Screening crystals of space group P3m1 for band gap

Which of 12 crystals of space group P3m1 has a band gap of 3.308 eV, to within 0.070 eV? The band gap is obtained candidate by candidate from PBE+D3 calculations in SIESTA 5.4.2. Before these calculations, the structures had been relaxed using PBE. The mean atomic mass of each candidate is already known and is listed below.

| candidate | mean atomic mass (u) |
|---|---|
| Zn5CdO6 | 44.6 |
| Al2AsP | 40.0 |
| Al3As2P | 43.6 |
| Al5GaIn2N8 | 34.1 |
| AlB5N6 | 13.8 |
| GaInAsP | 72.6 |
| ZnCdHgTe3 | 126.9 |
| AlGa3Sb2As2 | 78.7 |
| InBSbP | 69.6 |
| Al2InN3 | 35.1 |
| Mg3Zn3Cd2O8 | 38.9 |
| AlCuNCl | 35.0 |

For crystals of space group P3m1, previous results show a smaller band gap in most cases where the mean atomic mass is higher. This relation directs the search.

Al2InN3 is taken first and gives 1.246 eV. Since the result is too low, Al5GaIn2N8 is chosen next for its lower mean atomic mass (34.1 u). Its calculation yields 1.025 eV. Contrary to the guide, the result for Al5GaIn2N8 lies further from the target. The mean atomic mass alone does not decide the outcome, so the search proceeds. A result below the target calls for a crystal with a lower mean atomic mass. The next candidate, AlB5N6 (13.8 u), gives 3.276 eV. This crystal thus meets the target of 3.308 eV within the tolerance and ends the search after three runs.